We search 10 crystals of three elements for a density of states near the Fermi level of 0.19 states/eV per atom, with a tolerance of 0.02 states/eV per atom. Candidates are calculated one by one using PBE+D3(BJ) in GPAW 26.7.0. The crystal structures were relaxed with r2SCAN before these calculations. The mean atomic mass needs no new calculation. Its values for all candidates are:

| candidate | structure | mean atomic mass (u) |
|---|---|---|
| SrLi2Si2 | I4/mmm | 31.53 |
| ZnAl6Hg | P4/mmm | 53.48 |
| SrZn2Sb2 | P-3m1 | 92.38 |
| In2TeO2 | I4/mmm | 77.85 |
| GaAlSb2 | Cm | 85.06 |
| Cu4SnP4 | P-43m | 55.20 |
| Cu4SnN4 | P-43m | 47.66 |
| Bi2TeO2 | I4/mmm | 115.51 |
| SrIn2Si2 | I4/mmm | 74.69 |
| SrHg2Si2 | I4/mmm | 108.99 |

Earlier results for crystals of three elements show that those with a higher mean atomic mass mostly have a lower density of states near the Fermi level. This guides the choice of the next candidate.

1. The first candidate is SrLi2Si2. Its density of states near the Fermi level comes out as 0.38 states/eV per atom.
2. The value is too high. Cu4SnP4, with a higher mean atomic mass of 55.20 u, comes next and gives 0.48 states/eV per atom.
3. Cu4SnP4 does not follow the rule of thumb: its result lies further from the target. Other factors besides the mean atomic mass matter, so we continue. We need a lower value and therefore a higher mean atomic mass. The next candidate, SrZn2Sb2 (92.38 u), yields 0.03 states/eV per atom.
4. The last two results, joined by a straight line, point to a mean atomic mass near 79.16 u. Running In2TeO2, whose mean atomic mass of 77.85 u is the nearest among those left, gives 0.20 states/eV per atom.

The result matches the target of 0.19 states/eV per atom, so this is the crystal sought. The search ends after four runs.